Finding the thickness of a film with (100) faces that gives Ta8W (I4/mmm) a wanted mean nearest-neighbour distance

At what thickness of a film with (100) faces does Ta8W (I4/mmm) have a mean nearest-neighbour distance of 2.7628 Å, to within 0.0020 Å? I find out with calculations in UPET 0.3.1, using PET-OMAD-S. Only the settings 4.9, 9.8, 14.7 and 19.6 Å are open to calculation.

A first calculation at 9.8 Å yields 2.7339 Å.

Too low. To find the direction I need a second point, and at 14.7 Å I obtain 2.7523 Å.

The direction was right but the step too short. At 19.6 Å, further on, the result is 2.7617 Å.

With this value inside the tolerance, the search is complete after three runs.